## Finding the share of Sr replaced by La at which Sr3In (Fm-3m) reaches a target density

The question is which share of Sr replaced by La gives Sr3In (Fm-3m) a density of 5.74 g/cm³, with a tolerance of 0.10 g/cm³. PBE calculations in Quantum ESPRESSO settle it. Runs are restricted to 0, 33.3, 66.7 and 100 %, and the search is confined to these settings.

The first run, at 33.3 %, gives 4.66 g/cm³. Too low, but the direction is not yet clear from a single run. A second run at 100 % gives 6.70 g/cm³. A linear estimate puts the target at roughly 69 %, so the next run is at 66.7 %, the closest setting. It gives 5.69 g/cm³. This is within the tolerance. The search is complete after three runs.